We look for the biaxial strain in the (001) plane at which Nb2MoSi6 (C222) has a volume per atom of 14.187 Å³. A difference of 0.030 Å³ is allowed. The runs use MACE-MPA-0 in MACE. Only a fixed set of settings can be used. These are -2.25, -1.5, -0.75 and 0 %.

We start at 0 %. The result is 14.270 Å³. From physics we know that stretching a crystal usually gives it more volume. The current value is too high, so we move to -1.5 %. The result is 13.981 Å³.

The linear estimate from the last two runs is about -0.43 %. The closest setting we can use is -0.75 %. There the result is 14.125 Å³. No setting meets the target. The target of 14.187 Å³ lies between the results for -0.75 % and 0 %, which are neighbours. Neither result is within the tolerance. The closest is -0.75 %, with 14.125 Å³. A straight line between the two results reaches 14.187 Å³ at about -0.43 %.